At which strain along [110] under uniaxial stress does the volume per atom of K2TaSbO6 (P4/mmm) reach 13.30 Å³, within 0.02 Å³? Calculations with SevenNet-0 in SevenNet 0.13.0 are used to answer this question. Within this study, a crystal can be computed at 0, +1, +2 and +3 % only.

A first calculation at 0 % yields 13.12 Å³.

It is well established that stretching a crystal usually gives it more volume. As the current result was too low, the setting +2 % was the sensible next choice, and it returned 13.25 Å³.

A linear estimate from the two most recent results points to roughly +2.8 %. The closest setting that can be used is +3 %, and it yields 13.33 Å³.

No setting met the target. The results at +2 % and +3 %, which are neighbouring settings, bracket 13.30 Å³, yet neither lies within the tolerance. The closer of the two is +3 %, at 13.33 Å³, and a straight-line interpolation between them reaches the target near +2.6 %.